**Transverse speed of sound across crystals of space group Pmmm and the search for a target value**

Which of these 16 crystals of space group Pmmm has a transverse speed of sound of 3.25 km/s, within 0.07 km/s? To find out, I calculate the transverse speed of sound for one candidate at a time with MACE-MPA-0 in MACE.

Earlier calculations give the volume per atom for every candidate, as follows:

```
candidate	volume per atom (Å³)
ZrHf3AsC3	14.447
FeNi2	11.264
Ba2ScCu3O7	13.362
InCuAu2	17.504
HfSiGeSnO8	10.889
NbCoAgRh	14.791
AlCu2Au	14.096
MnNiPdPt	14.036
FeNi2Pt	12.558
FeCu2Mo	12.936
ZrHfSiGe	18.690
Fe2Ni2PdPt3	13.733
Ni2PdPt	13.306
CoNiW2	13.241
FeNi2Mo	12.296
Mn2AlCu	13.033
```

For crystals of space group Pmmm, earlier results suggest that the volume per atom and the transverse speed of sound mostly move in opposite directions: a larger volume per atom tends to mean a lower transverse speed of sound. I chose the candidates with this in mind. First came HfSiGeSnO8. Its transverse speed of sound came out at 3.97 km/s. The result lies above the target. The next candidate was Mn2AlCu, with a larger volume per atom of 13.033 Å³, and it gave 3.11 km/s. Drawing a straight line through the last two results, the target should lie near a volume per atom of 12.684 Å³. The closest remaining candidate is FeNi2Pt (12.558 Å³), which gave 2.55 km/s. Here the rule of thumb failed: FeNi2Pt moved the result away from the target. Other things besides the volume per atom play a part, and the search went on. Since the result is below the target, I moved to a smaller volume per atom and took FeNi2 (11.264 Å³), which gave 3.24 km/s. Since that is close enough to 3.25 km/s, this crystal is the one the search was meant to find, and the search ends after four runs.